Which share of Sn replaced by Si brings the lattice parameter a of Ca3SnO (Pm-3m) to 4.7070 Å, give or take 0.0060 Å? The answer comes from r2SCAN calculations in VASP 6.6.1. Results are available for 0, 25, 50, 75 and 100 %, and nowhere in between.

First, at 75 %: 4.7375 Å.

One run cannot show the direction, and this one came out too high. The next run, at 25 %, gives 4.7974 Å.

Since the result moved in the wrong direction, 100 %, on the other side, is tried next and gives 4.7074 Å.

This is within the tolerance, so the search ends here.